Screening crystals that contain cadmium for a required band gap

Using PBEsol+D3(BJ) in GPAW, we calculate the band gap of 13 crystals that contain cadmium one by one until we find a value within 0.04 eV of 0.55 eV. Keep in mind that the geometries come from an earlier relaxation with r2SCAN. Each candidate's mean atomic mass is known beforehand and appears in the table below.

```
candidate        structure  mean atomic mass (u)
ZnAl4CdSe8              C2                  65.5
ZnCdSeS               P3m1                  72.2
ZnCdTe2                 Cm                 108.2
MgCd6Hg5Te6S6         P31m                 110.8
HgCdTe2              P-4m2                 142.1
Cd2SeS          I2_12_12_1                  84.0
BeCd5Se3S3            P3m1                  75.3
Zn2Cd2TeSe2S          Pmm2                  84.1
CdTe           zinc blende                 120.0
Cd2TeSe             P4/nmm                 107.8
ZnCd3TeSe2S             Pm                  90.0
Cd3HgTe4             P-43m                 131.0
ZnCd5SeS5             P31m                  72.2
```

Earlier results for crystals that contain cadmium show that those with a higher mean atomic mass mostly have a smaller band gap. We use this to guide the choice of the next candidate.

Run 1: ZnCdSeS, giving 0.68 eV. Too high. We move to a crystal with a higher mean atomic mass, namely Cd2SeS (84.0 u), which gives 0.64 eV. A straight line through the last two results suggests a mean atomic mass near 110.5 u. MgCd6Hg5Te6S6, at 110.8 u, is the nearest remaining candidate and yields 0.00 eV. The last two results, joined by a straight line, indicate a mean atomic mass of about 87.8 u. The next candidate is therefore ZnCd3TeSe2S, whose mean atomic mass of 90.0 u is closest, and the calculation gives 0.29 eV. The result falls short, so we pick Zn2Cd2TeSe2S, with a lower mean atomic mass of 84.1 u. Its result is 0.52 eV. This crystal falls within the tolerance of the target, so the search ends with it.